## Screening crystals that contain aluminium for a specified volume per atom

Among 14 crystals that contain aluminium, we seek a volume per atom of 21.8 Å³, allowing a deviation of 0.6 Å³. Calculations with PBEsol in GPAW proceed one candidate at a time. The following table lists the mean atomic mass of each candidate, which is known beforehand.

| candidate | mean atomic mass (u) |
|---|---|
| SrAl4 (I4/mmm) | 39 |
| Ti4Nb3Al9 (P4/mmm) | 45 |
| ZnAl2O4 (spinel) | 26 |
| Al2GeSnO6 (R3) | 34 |
| Ti2AlCu (Cmmm) | 47 |
| ScAl2GaO6 (P-3m1) | 26 |
| Al3Ga3In2As8 (C2) | 70 |
| Li4Al2Ga4GeSn (Cm) | 46 |
| AlB3As4 (P-43m) | 45 |
| AlPbAsSe (P4/mmm) | 97 |
| Al2CuIr (Heusler) | 77 |
| AlGaSbAs (Pmm2) | 73 |
| AlGaInP3 (P3m1) | 51 |
| AlIn2Sb2As (P3m1) | 96 |

Earlier calculations on crystals that contain aluminium reveal a trend: the crystals with a higher mean atomic mass mostly show a larger volume per atom as well. The search follows this trend.

The search starts with AlB3As4. Its volume per atom is 15.9 Å³.

Too low a value calls for a higher mean atomic mass. With 70 u, Al3Ga3In2As8 fits, and its calculation yields 24.2 Å³.

Since the result exceeds the target, the next candidate has a lower mean atomic mass. We take AlGaInP3 (51 u) and find 22.1 Å³.

The search ends with AlGaInP3, whose value of 22.1 Å³ matches the target.